To find the biaxial strain in the (111) plane at which LiZnP (half-Heusler) has a density of 3.74 g/cm³ (within 0.01 g/cm³), I did a series of r2SCAN runs with VASP. Bear in mind that the only settings available for runs are -3, -2, -1 and 0 %.

The first run, at 0 %, gave 3.70 g/cm³. Because stretching a crystal usually lowers its density, a value that is too low tells you which side of the range to search. I therefore went to -2 % and got 3.82 g/cm³. Fitting a straight line to the last two runs points to about -0.7 %. The run at -1 %, as close to that as the settings allow, gave 3.76 g/cm³. None of the available settings gets within the tolerance. The target of 3.74 g/cm³ sits between the results for -1 % and 0 %, adjacent settings, and the better of them is -1 % with 3.76 g/cm³. A linear interpolation suggests the target would be reached at about -0.7 %.